The task: find one of 10 crystals that contain zinc whose effective hole mass is 0.24 mₑ, within 0.03 mₑ. We calculate candidates one by one with PBE+U in VASP 6.6.1. Earlier calculations give the minimum direct gap of each candidate. The table lists them.

| candidate | minimum direct gap (eV) |
|---|---|
| ZnTe (zinc blende) | 1.32 |
| Li6ZnS4 (P6_3mc) | 3.22 |
| MgZnO2 (P-6m2) | 2.49 |
| ZnGeN2 (R-3m) | 1.09 |
| ZnPbSeS (P3m1) | 1.62 |
| ZnPbS2 (P3m1) | 1.60 |
| Zn2SeS (P3m1) | 1.72 |
| Zn2SiSnO6 (R3) | 2.61 |
| Zn2TeSe (P3m1) | 0.65 |
| Zn2TeS (R3m) | 0.46 |

Earlier data on crystals that contain zinc show a trend. Those with a larger minimum direct gap mostly also have a larger effective hole mass. We let this trend guide the search. First we calculate Zn2SeS. We get 0.36 mₑ. We need a lower value, so we move to a smaller minimum direct gap. ZnPbSeS has 1.62 eV and gives 0.53 mₑ. ZnPbSeS breaks the rule of thumb. Its result moves away from the target. The minimum direct gap alone does not decide. We continue. We need a lower value, so we move to a smaller minimum direct gap. ZnGeN2 has 1.09 eV and gives 0.68 mₑ. Here the guide does not hold. ZnGeN2 moves away from the target, so the minimum direct gap is not the whole story. We go on. We need a lower value, so we move to a smaller minimum direct gap. Zn2TeS has 0.46 eV and gives 0.24 mₑ. This is the crystal we are looking for, so the search ends.